**Finding the right strain along [010] under uniaxial stress for a target transverse strain in GeSnO4 (Cmmm)**

For GeSnO4 (Cmmm), I searched for the strain along [010] under uniaxial stress that sets its transverse strain to 0.312 %, within 0.030 %, using SevenNet-l3i5 in SevenNet 0.13.0. Only the following settings could be computed: -3, -1.5, +1.5 and +3 %.

My first run, at +3 %, gives -0.216 %. So far the value was too low. It is well established that a crystal that is stretched in one direction usually shrinks across it, so the next setting to try was +1.5 %, and it gave -0.122 %.

The direction was right, the distance too short. At -1.5 %, further on, I get 0.145 %. Drawing a straight line through the last two results, I expect the target near -3.4 %. I ran the closest available setting, -3 %, and got 0.320 %. Since this is within the tolerance, there was no need for another run.